**Searching films with (110) faces that contain nickel for a chosen net spin moment per atom**

The search ran over 11 films with (110) faces that contain nickel, looking for a net spin moment per atom of 1.6 μB within 0.1 μB. Candidates were calculated one after another with LDA in VASP 6.6.1.

Earlier calculations had already given us the density of states near the Fermi level of all the candidates. They are listed here.

```
candidate       crystal structure                     film  DOS within 0.2 eV of the Fermi level (states/eV per atom)
MnNi2Sb(110)              Heusler                    4.2 Å                                                       0.85
Fe2CoNiB2(110)               Fmm2                    5.3 Å                                                       0.91
Cd3NiO4(110)                    –  14 Å, Ni at the surface                                                       0.34
In2CoNi(110)               P4/mmm                    4.3 Å                                                       1.22
FeNi2Pt(110)                 Pmmm                    8.3 Å                                                       1.21
Co2Ni2Pd(110)                I4mm                    3.5 Å                                                       1.36
MnZn2Ni(110)               P4/mmm                    7.4 Å                                                       0.73
Mg3Ni2O5(110)                   –   8 Å, Ni at the surface                                                       0.39
Fe3NiB2(110)                 Fmm2                    7.0 Å                                                       0.87
Fe2CoNi(110)               P4/mmm                    6.8 Å                                                       1.52
MnAl2Ni(110)               P4/mmm                    3.9 Å                                                       0.67
```

For films with (110) faces that contain nickel, earlier results suggested that when the density of states near the Fermi level was higher, the net spin moment per atom was mostly larger too. That steered the choice.

The first candidate was Co2Ni2Pd(110), and its net spin moment per atom came out as 1.1 μB. To bring the value up, the next pick had a higher density of states near the Fermi level. It was Fe2CoNi(110), whose density of states near the Fermi level was 1.52 states/eV per atom, and the result was 1.6 μB. That matched 1.6 μB, which made this the crystal we had been after.